Among 10 crystals that contain manganese, the task is to find one with a density of states near the Fermi level of 0.28 states/eV per atom, within 0.03 states/eV per atom. Candidates were run with r2SCAN in the unnamed plane-wave code, one by one. The geometries used here come from an earlier relaxation with PBE, not with the method that produced the tabulated values. Below are the candidates with their mean atomic mass, a property known in advance.

```
candidate,structure,mean atomic mass (u)
Sc2Mn2N3Cl3,P-6m2,35
Ba2MnHgS4,P4/mmm,82
MnNiPd2O4,C2/m,49
ScMnO3,R-3c,30
TaMn,Cmmm,118
MnPd,R-3m,81
Mn3Ni3GeP2,P-6,53
Mn6SnBi,P-6m2,82
MnAs,NiAs type,65
Mn3Ni3BiP2,P-6,68
```

For crystals that contain manganese, previous calculations suggest a simple rule: where the mean atomic mass is higher, the density of states near the Fermi level is mostly higher. The next candidate is picked accordingly.

Starting with TaMn, the calculated density of states near the Fermi level is 1.12 states/eV per atom.

Since the value is too high, the next candidate should have a lower mean atomic mass. That is Mn3Ni3GeP2, at 53 u, and it yields 0.49 states/eV per atom.

The last two results, joined by a straight line, suggest a mean atomic mass of about 31 u. The nearest candidate still available is ScMnO3 at 30 u. It gives 0.11 states/eV per atom.

Drawing a straight line through the two most recent results gives a mean atomic mass of roughly 40 u. Among those left, Sc2Mn2N3Cl3 (35 u) is nearest, and its result is 0.14 states/eV per atom.

Since the value is too low, the next candidate should have a higher mean atomic mass. That is MnNiPd2O4, at 49 u, and it yields 0.28 states/eV per atom.

This crystal is the one we were looking for, so the search stops here.